## Search over biaxial strain in the (0001) plane for a target in-plane stress of BaMo6S8 (R-3)

The target is an in-plane stress of -1.09 GPa for BaMo6S8 (R-3), with a tolerance of 0.20 GPa. The setting varied is biaxial strain in the (0001) plane, and each point is calculated with PBEsol in VASP. Only -1.6, -0.8, +0.8 and +1.6 % can be used as settings for the runs.

The search begins at +1.6 %, with a result of 1.85 GPa. The current value is too high. It is known that more stretching needs more tensile stress. Accordingly, +0.8 % comes next and yields 0.99 GPa. A linear estimate from the last two points gives about -1.13 %. The closest setting available, -0.8 %, gives -1.10 GPa. With -1.10 GPa at -0.8 %, the target of -1.09 GPa is reached in three runs.